Finding a wanted band gap within crystals that contain tin

Among 9 crystals that contain tin, one with a band gap of 0.7 eV, within 0.1 eV, was sought. Candidates were calculated one after another with LAK in VASP 6.6.1. Structure relaxation had been done earlier with HSE06. The mean atomic mass of each candidate was already known and is listed below.

```
candidate,mean atomic mass (u)
ZrSnO4 (I4_1md),45.7
Lu2SnTe (I-42d),149.1
Sr2TiSnO6 (I4/m),43.8
Si3Sn3N8 (Pm),39.5
Cd4SiSnO8 (P2/m),51.7
Lu4GeSnTe2 (I-4),143.3
SrSnO3 (I4/mcm),50.9
SiSn6O8 (F-43m),57.9
MgSn2Pb2Se5 (Imm2),107.1
```

Among crystals that contain tin, a higher mean atomic mass had mostly gone with a smaller band gap in earlier results. The search used this as a guide, within crystals that contain tin only. The search began with ZrSnO4, which gave 3.4 eV. Too high. A higher mean atomic mass was sought, and Lu4GeSnTe2, at 143.3 u, gave 0.6 eV. It matched 0.7 eV within the tolerance, which identified it as the crystal looked for. The search took two runs.